One at a time, 13 crystals that contain indium are calculated with MACE-MPA-0 in MACE until one has a bulk modulus of 28.9 GPa, within 7.0 GPa.

The volume per atom of every candidate is already known from earlier calculations. The values are these.

```
candidate	structure	volume per atom (Å³)
ScInCdO4	Imma	13.95
InPd	CsCl type	17.84
Sc4AlInN6	Cmmm	11.33
LiInSe	P4/mmm	26.35
In2Ni2Au	P3m1	17.50
In2Au	antifluorite	25.01
In2CuSn3	P6_3/mmc	26.30
Be4InAu3	R3	13.58
InMo4S8	F-43m	18.97
Sc8AlInN10	P-1	11.32
Sc3InN4	C2/m	11.76
GaIn2Sb3	Cm	33.90
GaInCdTe4	P222	35.66
```

Earlier results suggest a rule for crystals that contain indium. Those with a larger volume per atom mostly show a lower bulk modulus, and the next candidate is picked accordingly.

Starting with Sc8AlInN10, the result is 198.8 GPa.

That is too high, so next comes a crystal with a larger volume per atom: GaIn2Sb3, at 33.90 Å³. It gives 43.4 GPa.

Since the value is too high, GaInCdTe4 is chosen for its larger volume per atom of 35.66 Å³. Its result is 26.9 GPa.

This is the crystal in question, and the search ends.